## Finding the uniaxial strain along z that gives TiSi2 (Fddd) a chosen volume per atom

For TiSi2 (Fddd), we search for the uniaxial strain along z at which the volume per atom equals 14.32 Å³ within 0.01 Å³. All runs use PBE in the unnamed code. Runs are possible at -0.66, 0, +0.8 and +1.07 %, and at no other setting.

The search begins at 0 %, which gives 14.18 Å³. We know that stretching a crystal usually gives it more volume. With the current value too low, this points to +1.07 %, which yields 14.33 Å³. This matches the target 14.32 Å³ within the tolerance, so no further run is needed. The search uses two runs.